# The density of Si (P6_3/mmc) as a function of the biaxial strain in the (0001) plane

Using DFTB+ with SCC-DFTB, we search for the biaxial strain in the (0001) plane at which the density of Si (P6_3/mmc) comes to 2.206 g/cm³ within 0.007 g/cm³. The choice is restricted to the settings 0, +1, +2 and +3 %, since runs are possible at these values only.

Our first run is at 0 % and gives 2.290 g/cm³. So far the value is too high. Since stretching a crystal usually lowers its density, the next run moves to the side that this points to, with +1 %, and gives 2.254 g/cm³. A linear estimate through the two most recent results points to about +2.3 %. At +2 %, the nearest setting available, we get 2.220 g/cm³. That moved toward the target without reaching it, so the next run goes further, to +3 %, and gives 2.185 g/cm³. No available setting works here. The neighbouring settings +2 % and +3 % bracket the target of 2.206 g/cm³, yet both miss it by more than the tolerance. The closest result comes from +2 %, at 2.220 g/cm³. Drawing a straight line between the two results puts the target at roughly +2.4 %.

Here are all of the runs from this part, in the order in which they were made.

```
strain (%)	density (g/cm³)
0	2.290
1	2.254
2	2.220
3	2.185
```